A target minimum direct gap among crystals that contain nitrogen

Below, 9 crystals that contain nitrogen are examined one at a time until one has a minimum direct gap within 0.1 eV of 0.4 eV. Each minimum direct gap is calculated with PBEsol in Quantum ESPRESSO. The atomic positions and cell shapes were taken from a prior relaxation with PBE. The following table lists the known mean atomic mass of each candidate.

| candidate | mean atomic mass (u) |
|---|---|
| YAl2N3 (Cmcm) | 31 |
| Y2Al3BN6 (P3m1) | 29 |
| YAl2BN4 (P3m1) | 26 |
| Si3Ge3N8 (Pm) | 30 |
| GaInN2 (Pmc2_1) | 53 |
| SiGeN2O (Cc) | 29 |
| AlInB2N4 (P-4m2) | 27 |
| Al3Ga3In2N8 (Pm) | 39 |
| YSc8InN10 (P-1) | 35 |

Among crystals that contain nitrogen, a higher mean atomic mass has mostly gone with a smaller minimum direct gap in earlier results. We use this to pick the next candidate.

1. We start with YSc8InN10. Its minimum direct gap is 0.9 eV.
2. The result lies above the target, so the search moves to a higher mean atomic mass. Al3Ga3In2N8, at 39 u, gives 1.0 eV.
3. The result for Al3Ga3In2N8 moved away from the target, against the rule of thumb, so the mean atomic mass is not all that counts. The search continues. Since the result exceeds the target, the next choice is GaInN2, whose mean atomic mass of 53 u is higher. It yields 0.4 eV.

The search therefore ends with this crystal.